Here the question is which of 12 crystals that contain arsenic reaches a band gap of 1.479 eV, within 0.050 eV. The candidates are calculated with HSE06@PBE in GPAW, one at a time. These calculations start from structures that had been relaxed with PBEsol, not with the method used for the values themselves. Each candidate's mean atomic mass is known in advance. The values are as follows.

```
candidate          mean atomic mass (u)
Mg6AsP2Br3 (R32)                   43.5
Ga2In2As3P (Pm)                    78.1
Mg3AsP (Pmm2)                      35.8
AlIn5As3P3 (P3m1)                  76.6
Ba4As2O (I4/mmm)                  102.2
Mg3As2 (C2/m)                      44.6
AlGa7SbAs5P2 (Pm)                  67.1
Mg6Sb3As (Cm)                      58.6
Ga3AlAs4 (P-43m)                   67.0
Ca4As2O (I4/mmm)                   46.6
In3AsO6 (R3)                       51.5
B4Sb2AsP (P-42m)                   49.1
```

For crystals that contain arsenic, a higher mean atomic mass has mostly gone together with a smaller band gap in earlier results. We use this to decide which candidate to try.

The search starts with B4Sb2AsP, which gives 1.333 eV.

Below the target: a lower mean atomic mass is needed, and Mg3As2, at 44.6 u, gives 1.476 eV.

This crystal therefore meets the target, and the search stops after two runs.